Matching a wanted mean nearest-neighbour distance among crystals of three elements

Which of 9 crystals of three elements has a mean nearest-neighbour distance of 1.91 Å, within 0.02 Å? We calculate the mean nearest-neighbour distance of one candidate at a time with MACE-MPA-0 in MACE.

Below, each candidate appears with its known mean atomic mass.

| candidate | mean atomic mass (u) |
|---|---|
| Cu3AgO2 (R-3m) | 55.1 |
| TiGe3O8 (C2/m) | 32.8 |
| Fe3CoNi3 (Imm2) | 57.5 |
| Cd2SeO (P-4m2) | 79.9 |
| GaInO2 (P6_3/mmc) | 54.1 |
| Ta2MoN3 (R32) | 83.3 |
| ZrSeO (half-Heusler) | 62.1 |
| HgSiO3 (C2/m) | 55.3 |
| CeAlNi4 (Cmmm) | 67.0 |

In earlier results for crystals of three elements, candidates whose mean atomic mass is higher mostly have a mean nearest-neighbour distance that is larger. This guides which one the search tries.

The first candidate is Cd2SeO, and its mean nearest-neighbour distance comes out at 2.41 Å. Since the value lies above the target, we choose GaInO2 for its lower mean atomic mass, 54.1 u. Its result is 2.10 Å. Drawing a straight line through the latest two points, we expect the target at a mean atomic mass of about 38.3 u. TiGe3O8, with 32.8 u, is the nearest choice and returns 1.91 Å. That matches the target of 1.91 Å, and the search ends after three runs.